Our goal is a mean nearest-neighbour distance of 2.785 Å for InP (rock salt), within 0.010 Å, and the setting we can change is the share of In replaced by Ga. We find it by running BEEF-vdW calculations in VASP. Before we look for an answer, keep in mind that calculations can only be run at a fixed set of settings, namely 0, 25, 50, 75 and 100 %.

We begin at 100 %. This first run gives 2.585 Å. A value that is too low at an extreme setting narrows the search a good deal: only the settings on one side are left. Following this, we move on to 50 %. The calculation gives 2.695 Å. A straight line through the last two runs reaches the target at about 9 %. The nearest setting available is 0 %, and it gives 2.783 Å. We have reached 2.785 Å within the tolerance, and the search ends here.